**Finding the biaxial strain in the (001) plane that gives AlMo3 (Pm-3n) a wanted volume per atom**

At which biaxial strain in the (001) plane does the volume per atom of AlMo3 (Pm-3n) reach 14.9 Å³, within 0.1 Å³? This is answered with PBEsol calculations in GPAW 26.7.0. Only the following settings can be run: -2.4, -1.2, 0, +1.2 and +2.4 %.

Starting at -1.2 %, the value comes out as 14.6 Å³. The value so far is too low. Since stretching a crystal usually gives it more volume, the next setting should lie on the side that corrects this, so the next run uses 0 %. It gives 14.9 Å³. This is within the tolerance, so the search stops here.